To identify a crystal with a mean nearest-neighbour distance of 2.396 Å (tolerance 0.040 Å) among 12 crystals of space group P4/mmm, candidates were calculated sequentially with LDA in CP2K.

The table below gives the mean atomic mass for each candidate.

```
candidate,mean atomic mass (u)
NiMo,77.3
Sc6GaBiC2,57.2
HgGeF6,48.4
GaAgO2,52.4
TiVB2,30.1
GeSnTeSe,99.5
SnPb3Te3Se,150.3
LaTi2CuO6,39.4
Ga2PN,46.1
YSc7N8,32.2
SnPbTeS,121.4
Na3I2Br,67.1
```

Among crystals of space group P4/mmm, a higher mean atomic mass has mostly been found together with a larger mean nearest-neighbour distance in earlier results. This trend is used to select candidates. HgGeF6 is calculated first and gives 1.909 Å. Too low. Moving to a higher mean atomic mass, the next run is NiMo (mean atomic mass 77.3 u), with a result of 2.592 Å. The linear estimate is a mean atomic mass of about 69.0 u. Among the candidates not yet calculated, Na3I2Br is closest with 67.1 u. It gives 3.309 Å. The result for Na3I2Br does not follow the trend in mean atomic mass. The search is continued with this in mind. Since the value is above the target, GaAgO2 is chosen next for its lower mean atomic mass of 52.4 u. It yields 2.048 Å. A straight line through the last two results puts the target at a mean atomic mass of about 56.5 u. Of the remaining candidates, Sc6GaBiC2 comes nearest (57.2 u), and it gives 2.386 Å. This is the required crystal. The search is complete after five runs.